At which thickness of a film with (111) faces does the minimum direct gap of CaF2 (fluorite) reach 6.848 eV, within 0.008 eV? Calculations with PBE in VASP answer this. Runs could be performed at 6.4, 9.6, 12.7 and 15.9 Å and at no other settings.

Starting at 9.6 Å, the value obtained is 6.798 eV. A second run at 12.7 Å is needed, because the value is too low and one run does not reveal which way to move. It gives 6.845 eV. That result is within the tolerance, and no further runs were needed.